Using r2SCAN in VASP 6.6.1, we calculate the median optical transition energy of 13 crystals of three elements one by one until we find a value within 0.2 eV of 8.1 eV.

From earlier calculations, the band gap of each candidate is already known:

| candidate | band gap (eV) |
|---|---|
| Ba3In2O6 (I4/mmm) | 1.3 |
| MgGeP2 (I-42d) | 1.7 |
| SrTiO3 (cubic perovskite) | 2.3 |
| VAgO3 (R-3) | 1.6 |
| Ge3PbTe4 (R3m) | 0.7 |
| LaAlO3 (R-3c) | 4.4 |
| CaWO4 (I4_1/a) | 4.5 |
| KNbO3 (R3m) | 2.7 |
| SiPb6O8 (F-43m) | 2.6 |
| Si2PN3 (P2_1) | 2.4 |
| W3MoO12 (I4mm) | 0.7 |
| CsCdF3 (cubic perovskite) | 4.1 |
| Be8S7O (Imm2) | 3.2 |

Earlier results for crystals of three elements show that those with a larger band gap mostly have a higher median optical transition energy. We use this to guide the choice of the next candidate. The calculation for CaWO4, our first candidate, returns 8.8 eV. Since the value is too high, the next choice is CsCdF3, whose band gap of 4.1 eV is smaller. It yields 13.7 eV. The rule of thumb failed for CsCdF3, whose result moved away from the target. Band gap is only part of the picture, and the search goes on. To bring the value down toward the target, we try a smaller band gap. VAgO3, at 1.6 eV, gives 3.8 eV. The last two results, joined by a straight line, indicate a band gap of about 2.7 eV. The next candidate is therefore KNbO3, whose band gap of 2.7 eV is closest, and the calculation gives 6.1 eV. That is below the target, so the next candidate should have a larger band gap: Be8S7O, whose band gap is 3.2 eV. It gives 8.1 eV. Be8S7O meets the target with 8.1 eV.